Which pressure brings the density of KI (rock salt) to a set value?

Which pressure gives KI (rock salt) a density of 3.09 g/cm³, to within 0.20 g/cm³? Runs with r2SCAN in the unnamed plane-wave code settle the question. You can run the calculation only at 0, 15, 50 and 100 GPa.

The first run, at 100 GPa, gives 7.77 g/cm³. So far the result is too high. We know that pressure raises the density. This tells us which side to search, and the next run uses 50 GPa, which gives 6.34 g/cm³. Still short of the target, you push on to 15 GPa. The result is 4.73 g/cm³. From a linear estimate, the target lies at about −21 GPa. You run the nearest setting, 0 GPa, which gives 3.09 g/cm³. This lies within the tolerance, so the search stops.